Selection from crystals that contain potassium by formation energy

Using r2SCAN in the unnamed code, we calculate the formation energy of 11 crystals that contain potassium in sequence until one reaches −2.4124 eV/atom within 0.0700 eV/atom.

For each candidate, the volume per atom is known from earlier calculations and is listed below.

<table>
<tr><th>candidate</th><th>structure</th><th>volume per atom (Å³)</th></tr>
<tr><td>K4HfCO6</td><td>Imm2</td><td>17.56</td></tr>
<tr><td>K2TaNbO6</td><td>P4mm</td><td>12.83</td></tr>
<tr><td>K2TaNbO6</td><td>I4mm</td><td>12.83</td></tr>
<tr><td>KTi2BiO6</td><td>Fm-3m</td><td>11.79</td></tr>
<tr><td>K5Li3O4</td><td>P-43m</td><td>17.56</td></tr>
<tr><td>K2SiI5Br</td><td>I4mm</td><td>38.66</td></tr>
<tr><td>KZr2BiO6</td><td>C2/m</td><td>18.28</td></tr>
<tr><td>K3I2Cl</td><td>P-3m1</td><td>39.70</td></tr>
<tr><td>K2ZnPbAs2</td><td>P-6m2</td><td>31.51</td></tr>
<tr><td>KLaSn2O6</td><td>Pmm2</td><td>13.38</td></tr>
<tr><td>KInSe2</td><td>R-3m</td><td>27.36</td></tr>
</table>

Among crystals that contain potassium, previous calculations indicate that those with a larger volume per atom tend to have a higher formation energy. The search uses this trend.

We start with K5Li3O4, which gives −1.1341 eV/atom.

Since the value lies above the target, we choose KTi2BiO6, a crystal with a smaller volume per atom (11.79 Å³). It returns −2.5601 eV/atom.

The value is too low. Next comes K2TaNbO6 (P4mm), with a larger volume per atom of 12.83 Å³, giving −2.8496 eV/atom.

The rule of thumb fails for K2TaNbO6 (P4mm), whose result moved away from the target. The volume per atom alone does not decide the outcome. Since the value lies below the target, we choose KLaSn2O6, a crystal with a larger volume per atom (13.38 Å³). It returns −2.3703 eV/atom.

No further candidates need to be examined, since this crystal meets the tolerance.